## Tuning the density of CdSe (zinc blende) by adjusting the pressure

This search looks for the pressure that brings the density of CdSe (zinc blende) to 5.89 g/cm³, with a tolerance of 0.02 g/cm³, using PBEsol calculations run in Quantum ESPRESSO 7.5. Only the settings 0, 1, 2, 3 and 4 GPa were available for the runs.

At 0 GPa, the starting point, the result is 5.65 g/cm³. Because pressure raises the density, a result that is too low tells us which side of the range to try next. We therefore choose 2 GPa and obtain 5.85 g/cm³. Going further in the same direction, to 4 GPa, gives 6.03 g/cm³. Since the results at 2 GPa and 4 GPa bracket the target, we try 3 GPa, which lies in between, and obtain 5.95 g/cm³. The search ends without a setting inside the tolerance. The target of 5.89 g/cm³ falls between the results for 2 GPa and 3 GPa, which are adjacent among the available settings, yet both miss it. 2 GPa comes closest, with 5.85 g/cm³. Interpolating linearly between the two gives an estimate of about 2.4 GPa.